We search 12 crystals of three elements for a maximum zone-centre phonon frequency without LO shift of 528 cm⁻¹, within 20 cm⁻¹. Each candidate is calculated in turn with vdW-DF-cx in SIESTA.

The table below gives the known mean atomic mass of each candidate.

```
candidate         structure  mean atomic mass (u)
MgPbO2                 P4mm                    66
SrHfO3     cubic perovskite                    63
Sc2I3Br3                 R3                    89
MgCuO2                P-6m2                    30
Zn2NiCu                Pmmm                    63
Sc2AlN3               I-4m2                    26
InAuSe2                 R3m                   117
CaCoO2               P4/mmm                    33
BaMgGe         half-Heusler                    78
Li2InNi               F-43m                    47
InAlSb2                 R3m                    96
LiLuCu2             Heusler                    77
```

In earlier results for crystals of three elements, the mean atomic mass and the maximum zone-centre phonon frequency without LO shift mostly move in opposite directions. A higher mean atomic mass thus points to a lower maximum zone-centre phonon frequency without LO shift. This guides the choice.

InAuSe2 is calculated first. It gives 162 cm⁻¹. The result is too low. We turn to a lower mean atomic mass and choose SrHfO3 (63 u). It yields 599 cm⁻¹. By a straight line through the last two results, the target needs a mean atomic mass of about 72 u. We pick LiLuCu2, whose mean atomic mass of 77 u is closest. It gives 376 cm⁻¹. A linear estimate from the last two results points to a mean atomic mass near 67 u. The closest remaining candidate is MgPbO2 (66 u). Its result is 535 cm⁻¹. This meets the target of 528 cm⁻¹, so the search ends here.